At which biaxial strain in its plane does the film height of GeSnSe2 (single layer) come to 8.34 Å? The answer is found by calculations with rev-vdW-DF2 in Quantum ESPRESSO. A deviation of up to 0.01 Å is accepted. Only the settings 0, +1.5, +3 and +4.5 % are available for runs.

The starting setting is 0 %. The calculated value there is 8.43 Å.

The first run used the setting at one end of the range, and its value is too high. Only settings on one side of it remain. The next run uses +3 %. It gives 8.34 Å. The result matches the target of 8.34 Å within the tolerance. No further runs are needed.